This study searches for the biaxial strain in its plane that brings the film height of LaYGeI2 (single layer) to 7.241 Å, to within 0.010 Å, using MACE-MPA-0 calculations in MACE 0.3.16. Only the settings -1.5, -0.75, 0, +0.75 and +1.5 % were available for the runs.

The search begins at +1.5 %, with a result of 7.197 Å. The opening run sat at one end of the available settings, and the value it produced was too low. The remaining candidates all lie on one side, so +0.75 % comes next. Its result is 7.247 Å. This is within the tolerance of the target, so the search ends here.